Screening crystals with the zinc-blende structure that contain nitrogen for a wanted value of the density of states near the Fermi level

Target: a density of states near the Fermi level of 0.620 states/eV per atom, within 0.020 states/eV per atom, among 9 crystals with the zinc-blende structure that contain nitrogen. Method: PBEsol in VASP 6.6.1, one candidate per run.

Earlier calculations give the mean nearest-neighbour distance for every candidate, as the following table shows.

| candidate | mean nearest-neighbour distance (Å) |
|---|---|
| FeN | 1.8131 |
| HfN | 2.1046 |
| NiN | 1.8467 |
| MnN | 1.8214 |
| VN | 1.8992 |
| CoN | 1.8176 |
| TiN | 1.9716 |
| ZnN | 1.9568 |
| ZrN | 2.1334 |

A guide for the search comes from earlier results for crystals with the zinc-blende structure that contain nitrogen. Within this group, a larger mean nearest-neighbour distance mostly goes with a lower density of states near the Fermi level. The first candidate is VN, with a density of states near the Fermi level of 0.983 states/eV per atom. The result lies above the target, which points to a larger mean nearest-neighbour distance. The next candidate is HfN, with 2.1046 Å, and it gives 0.317 states/eV per atom. Since the value is too low, the next crystal should have a smaller mean nearest-neighbour distance. The choice is ZnN, at 1.9568 Å, and it yields 0.753 states/eV per atom. From the last two points, a straight line suggests a mean nearest-neighbour distance of about 2.0019 Å. Among those left, TiN is closest at 1.9716 Å. Its result is 0.430 states/eV per atom. The search ends here without a match. From the results so far and the rule that guided the search, the wanted crystal should have a mean nearest-neighbour distance between 1.9568 Å and 1.9716 Å, but none of the untried candidates falls in that range. The closest result was that of ZnN, with 0.753 states/eV per atom.